Our target is a bulk modulus of 100.2 GPa, with a tolerance of 6.0 GPa, somewhere among 14 crystals that contain gallium. We calculate the candidates one by one with PBEsol in VASP 6.6.1. We start from the formation energy of the candidates, taken from earlier calculations and collected in the table below.

```
candidate            structure  formation energy (eV/atom)
ScAlGa2O6                  R-3                      -2.591
GaAlN2                   P-4m2                      -1.058
GaIn3As3P                  R3m                      -0.191
AlGa2P3                   P3m1                      -0.460
Ga2InSbAs2                Imm2                      -0.183
Ga3AsP2                  I-4m2                      -0.368
Sc2GaCo                 P4/mmm                      -0.518
Al3Ga                     Cmmm                       0.009
GaAgHg2Se2S2              Fmm2                      -0.318
Ga6Sb2AsP3                P3m1                      -0.228
LuGaO3        cubic perovskite                      -2.425
AlGa2In2P5                 R3m                      -0.325
Ga2InSb3                  C222                      -0.093
Ga3In2Sb5                 Imm2                      -0.089
```

To choose the next candidate, the workflow relies on earlier results for crystals that contain gallium: in these, a higher formation energy mostly comes with a lower bulk modulus. First up is Ga2InSb3, with a result of 48.1 GPa. Since the value is too low, we pick Sc2GaCo, whose formation energy is lower at -0.518 eV/atom. The calculation gives 101.3 GPa. Its result is within the tolerance, so the search stops here with this crystal as the answer.